At which strain along [001] under uniaxial stress does the density of SiO2 (I4_1/amd) reach 3.821 g/cm³, within 0.004 g/cm³? Calculations with PBEsol in VASP answer this. Calculations are available only at the following settings: -2, -1, 0, +1 and +2 %.

We start at 0 % and obtain 3.844 g/cm³. The value so far is too high. Since stretching a crystal usually lowers its density, the next run moves to +2 %, which gives 3.805 g/cm³. The last two runs, joined by a straight line, point to about +1.2 %. The run at +1 %, the nearest setting, gives 3.824 g/cm³. The search is complete, since the result now meets the target of 3.821 g/cm³ within the tolerance. It used three runs.